### The share of Se replaced by S at which GeSe (single layer) attains a chosen electron affinity

Here the question is at which share of Se replaced by S the electron affinity of GeSe (single layer) comes to 3.474 eV (within 0.003 eV). Calculations with WC in GPAW provide the answer. Before the calculations reported here, each structure was relaxed with PBEsol. Runs are available at 0, 25, 50, 75 and 100 % and at no other settings.

Our first calculation was done at 25 %. It yields 3.519 eV. This is too high, and a single run does not tell us which way to go, so we made a second run at 0 %. It gives 3.527 eV. The last step went the wrong way, so the next run is on the other side, at 50 %. It gives 3.482 eV.

The last step went the right way but not far enough, so we continued to 100 %. This gives 3.443 eV. The target lies between the results at 50 % and 100 %, so we ran next at 75 %, between the two. It gives 3.468 eV. Between 50 % and 75 %, two neighbouring settings, the result passes through 3.474 eV, yet neither run is within the tolerance. We therefore report 75 % as the closest, at 3.468 eV, and note that linear interpolation gives about 64 %.